Locating the pressure at which Ti2O3 (R-3m) attains a required density

This section describes a search for the pressure at which the calculated density of Ti2O3 (R-3m) equals 2.018 g/cm³ within 0.040 g/cm³. All runs used PBE as implemented in Quantum ESPRESSO. Runs are available at 0, 1.5, 3 and 6 GPa and at no other settings.

At 6 GPa, the calculated value is 2.770 g/cm³. The current value is too high. As pressure raises the density, the appropriate next setting is 3 GPa, and this yields 2.371 g/cm³. From the last two runs, a linear estimate puts the target at approximately 0.3 GPa. At 0 GPa, the closest available setting, the value is 2.025 g/cm³. As this falls within the tolerance, the search stops, having taken three runs in total.